Calculations with LDA in VASP 6.6.1 are used to find a biaxial strain in the (111) plane for MnNi2Sn (Heusler). At that setting, the volume per atom should equal 12.970 Å³ within 0.030 Å³. The choice of setting is limited. A run can be made at -1.6, -0.8, 0, +0.8 and +1.6 % only.

We begin at -0.8 %. The result is 12.667 Å³.
The current value is too low. We recall that stretching a crystal usually gives it more volume. This points to +0.8 % as the next setting, and the calculation gives 12.921 Å³.
The direction was correct, yet the target was not reached. We continue to +1.6 %. The result is 13.060 Å³.
The target of 12.970 Å³ falls between the results of +0.8 % and +1.6 %, which are adjacent settings. Both miss the tolerance. We therefore report +0.8 % as the closest, with 12.921 Å³. A linear estimate gives about +1.08 % for the target.